The aim is to find, among 11 selenium-doped crystals that contain oxygen, a crystal whose change in volume per atom is 5.996 % to within 0.300 %. Candidates were calculated one after another using PET-OMat-S+D3(BJ) in UPET.

The table below gives, for each candidate, the distance to the site's neighbours obtained in earlier calculations.

```
candidate	crystal structure	defect	mean distance to neighbours (Å)
SiGe3N4O2	P1	Se-doped, cell of 30 atoms	2.351
SiO2	C2/c	Se-doped, cell of 24 atoms	2.194
Li2O	Pnma	Se-doped, cell of 48 atoms	2.304
PbTiO3	P4mm	Se-doped, cell of 30 atoms	2.520
Sr2CrClO4	Pbcm	Se-doped, cell of 32 atoms	3.538
LaBiTe2O	P4/nmm	Se-doped, cell of 30 atoms	2.661
CaSiO3	cubic perovskite	Se-doped, cell of 40 atoms	2.178
CaH2CClO3	C2/m	Se-doped, cell of 32 atoms	2.137
SnO2	P4_2/mnm	Se-doped, cell of 24 atoms	2.481
TaNO	P2_1/c	Se-doped, cell of 24 atoms	2.433
YIO	P4/nmm	Se-doped, cell of 24 atoms	3.674
```

In earlier results for selenium-doped crystals that contain oxygen, crystals with a larger distance to the site's neighbours have mostly shown a smaller change in volume per atom. This observation is used to choose among the candidates.

Starting with Se-doped SiGe3N4O2, the result is 3.733 %.

As the result falls short of the target, the search moves to a smaller distance to the site's neighbours. The next candidate, Se-doped CaSiO3 (2.178 Å), yields 6.273 %.

This is the crystal that was looked for, and the search concludes after two runs.